We want the mean nearest-neighbour distance of Si3Pb3N8 (P-6) to equal 1.8649 Å, within 0.0010 Å. The setting we vary is the share of Pb replaced by Hf. Each run is a SevenNet-l3i5 calculation in SevenNet. Only the following settings can be chosen for a run: 0, 33.3, 66.7 and 100 %.

At 100 %, the first calculation yields 1.8385 Å. A result that is too low at the outermost setting leaves only one direction open. The subsequent run therefore used 66.7 %, for which the value was 1.8431 Å. The result got closer to the target. It still has not reached it. We go on to 33.3 % and get 1.8563 Å. From the last two runs, a linear estimate gives about 12 %. The nearest available setting is 0 %. It yields 1.8651 Å. This value lies within the tolerance. The search ends after four runs.